SiGe (zinc blende) and share of Si replaced by Sn: a step-by-step search for a wanted mean nearest-neighbour distance

Here we search for the share of Si replaced by Sn that brings the mean nearest-neighbour distance of SiGe (zinc blende) to 2.422 Å, to within 0.010 Å. Each trial is a calculation with PBE in the unnamed code. Only 0, 25, 50, 75 and 100 % are available as settings for the runs, and any answer must be chosen from among them.

To get started, we calculate at 25 % and obtain 2.472 Å. The value is above the target. Since one run does not show the direction, we try 75 % next and get 2.555 Å. The last step went the wrong way, so the next run is at 0 %, on the other side. It gives 2.425 Å. That result is close enough to the target, 2.422 Å, and the search ends after three runs.

The table below lists every run described above, in the order in which we carried them out.

| share replaced (%) | mean nearest-neighbour distance (Å) |
|---|---|
| 25 | 2.472 |
| 75 | 2.555 |
| 0 | 2.425 |